The question addressed here is which of 12 crystals of space group R-3 has a bulk modulus of 177.38 GPa, within 9.00 GPa. The bulk modulus is calculated with PET-OMat-S in UPET 0.3.1, one candidate at a time.

The table below gives, for each candidate, the volume per atom from earlier calculations.

```
candidate    volume per atom (Å³)
TiRuBi2O6                  12.348
NdMo6Te8                   25.361
C                           5.673
CaPtB2O6                   10.966
Zr3Hf3C2N2                 14.671
MgOsO3                     10.815
Ta3Ni4                     13.966
V6WN7                       9.019
Cs8BaPbBr12                46.921
MgSiO3                      9.071
Li8NbO6                     8.900
Ag2WSnO6                   12.490
```

Within crystals of space group R-3, earlier results show a lower bulk modulus mostly accompanying a larger volume per atom, which guides the selection.

A first calculation for MgSiO3 yields 188.11 GPa. As the value exceeds the target, the next candidate is chosen with a larger volume per atom. This is CaPtB2O6 (10.966 Å³), which yields 120.19 GPa. As the value falls short of the target, the next candidate is chosen with a smaller volume per atom. This is MgOsO3 (10.815 Å³), which yields 175.08 GPa. Having reached the target after three runs, the search ends with this crystal.